Goal: among 9 crystals that contain lithium, find one with a Young's modulus of 62.74 GPa within 2.00 GPa. Each candidate is calculated in turn with PBE using the unnamed plane-wave code. Each candidate's volume per atom, known from earlier calculations, is shown in the table.

| candidate | structure | volume per atom (Å³) |
|---|---|---|
| Li2CdSiSe4 | I-4 | 24.9 |
| LiZnCu2 | P4/mmm | 12.7 |
| Li7Pb2 | Cmmm | 18.7 |
| Li7Ge2 | Cmmm | 15.2 |
| LiIn2CuS4 | I-4 | 22.5 |
| Li2SiO3 | Cmc2_1 | 10.1 |
| Li7Sn2 | Cmmm | 17.7 |
| Li4MgHg3 | Im-3m | 18.5 |
| Li3TlTe3 | Pm-3m | 31.2 |

Among crystals that contain lithium, earlier results show that a larger volume per atom mostly goes with a lower Young's modulus, and the choice follows this.

First up: LiZnCu2, with a Young's modulus of 91.67 GPa. Above target, so the search moves to a larger volume per atom: Li7Pb2 at 18.7 Å³ gives 47.26 GPa. Drawing a straight line through the last two points suggests a volume per atom of roughly 16.6 Å³, so Li7Sn2 (17.7 Å³) is next. It gives 56.37 GPa. That is too low, so a crystal with a smaller volume per atom is next: Li7Ge2, whose volume per atom is 15.2 Å³. It gives 62.23 GPa. With a result matching 62.74 GPa, this crystal is the one looked for. It took four runs.